The question is at which share of Se replaced by S the lattice parameter a of SnSe2 (single layer) equals 3.73 Å, to within 0.01 Å. It is answered by PBEsol calculations carried out in VASP. Runs are available only at the following settings: 0, 16.7, 50, 83.3 and 100 %.

At 83.3 %, the calculated value is 3.67 Å.

The value is too low, and the direction of change is not yet known. A second run at 16.7 % gives 3.78 Å.

A straight line through the two most recent results crosses the target at approximately 47 %. Calculated at 50 %: 3.72 Å.

This meets the target within the tolerance, which concludes the search.

All runs described above are listed below in order of execution.

```
share replaced (%)  a (Å)
83.3                 3.67
16.7                 3.78
50                   3.72
```